**Which strain along [010] under uniaxial stress gives V2MoO8 (Cmm2) the right maximum zone-centre phonon frequency without LO shift**

We want to find the strain along [010] under uniaxial stress at which V2MoO8 (Cmm2) has a maximum zone-centre phonon frequency without LO shift of 1023.7 cm⁻¹, give or take 1.0 cm⁻¹. To get there, we run r2SCAN in the unnamed plane-wave code. Keep in mind that the choices are -2.25, -1.5, -0.75 and 0 %. We can't do a run at any other setting.

First try: 0 %, which gives 1007.3 cm⁻¹.

Too low on the first try, and that was at the end of the range, so there is nothing further in that direction. We go to −1.5 %, which comes out at 1020.3 cm⁻¹.

That moved us toward the target but not all the way, so we push on to −2.25 %. It gives 1027.5 cm⁻¹.

No available setting hits the target. The results for −2.25 % and −1.5 %, which are next to each other, lie on either side of 1023.7 cm⁻¹, but both fall outside the tolerance. The closest is −1.5 %, with 1020.3 cm⁻¹. Linear interpolation between them gives about −1.85 %.